## Reaching a target lattice parameter b in AlIn2N3 (Cmc2_1) by adjusting the share of N replaced by As

The question is at which share of N replaced by As the lattice parameter b of AlIn2N3 (Cmc2_1) reaches 22.01 Å, within 0.20 Å. Calculations with PET-MAD-S 1.6 in UPET are used to answer it. No settings other than 0, 33.3, 50, 83.3 and 100 % can be run.

The search begins at 33.3 %, which yields 19.46 Å. The value so far falls short of the target. To find the direction, a second run is made at 0 %, which gives 17.80 Å. A straight line through the last two runs reaches the target at about 84 %. The nearest available setting is 83.3 %, which gives 21.26 Å. Since the last step fell short, the setting is pushed further to 100 %. The result is 21.88 Å. With this value the target is reached within the tolerance. The search is complete.